# Finding the right thickness of a film with (11-20) faces for a chosen band gap in MgZn3Se2S2 (P3m1)

The task is to find the thickness of a film with (11-20) faces at which MgZn3Se2S2 (P3m1) has a band gap of 2.537 eV, within 0.040 eV, using PBEsol calculations in VASP. Runs are possible at 3.9, 5.9, 7.8 and 9.8 Å, and at no other settings.

The search opens at 7.8 Å, with a result of 2.409 eV. With the value too low and no direction yet known, the next calculation goes to 3.9 Å. It returns 3.011 eV. One result at 3.9 Å is on one side of the target, one at 7.8 Å on the other. A run at 5.9 Å in between gives 2.542 eV. With that, the target of 2.537 eV is met within the tolerance after three runs.